Searching crystals that contain niobium for a wanted electronic permittivity

The goal is an electronic permittivity of 5.46, within 0.08. The candidates are 12 crystals that contain niobium. We calculate them one after the other with PBEsol, using the unnamed plane-wave code. For each candidate, the band gap is known from earlier work. Here are the values.

```
candidate	band gap (eV)
Ca3Nb2O8 (C2/m)	4.0
Na2TaNbO6 (R-3)	2.3
NbIn2SbO8 (Cm)	1.9
NbAlO4 (Pbcn)	2.8
Sr2Nb2O7 (C2/m)	4.0
NbBiO4 (P-1)	2.5
Lu3NbO7 (Pnma)	2.8
Ba2SrCaNb2O9 (P-3m1)	3.0
LaNbO4 (C2/m)	3.2
LiNbO3 (R3c)	3.5
LuNbO4 (C2/m)	3.3
SrCa3Nb2O9 (P-3m1)	3.0
```

Earlier results for crystals that contain niobium show a pattern. Those with a larger band gap mostly have a lower electronic permittivity. This guides our choice. The first candidate is Na2TaNbO6. The calculation gives 5.71. The result is too high. Next comes a crystal with a larger band gap. We take NbBiO4 (2.5 eV) and get 6.60. The rule of thumb fails for NbBiO4. Its result moved away from the target. So the band gap alone does not decide it. We go on. With the result too high, we chose LuNbO4, whose band gap of 3.3 eV was larger. Its calculation gave 4.39. Too low. We move to a smaller band gap and choose NbAlO4, whose band gap is 2.8 eV. The result is 5.52. This is the crystal we were looking for.